**Net spin moment per atom of LaMnSi2 (Cmcm) as a function of thickness of a film with (001) faces**

LaMnSi2 (Cmcm): the thickness of a film with (001) faces that gives a net spin moment per atom of 0.61 μB within 0.02 μB is sought. Each run uses PBEsol in the unnamed plane-wave code. The available settings are 4, 6, 8 and 10 Å, and no others can be run.

Run 1: 8 Å, result 0.54 μB. Below target. One run does not show which way to go, so 6 Å is tried next: 0.61 μB. This result is close enough to 0.61 μB, and the search ends.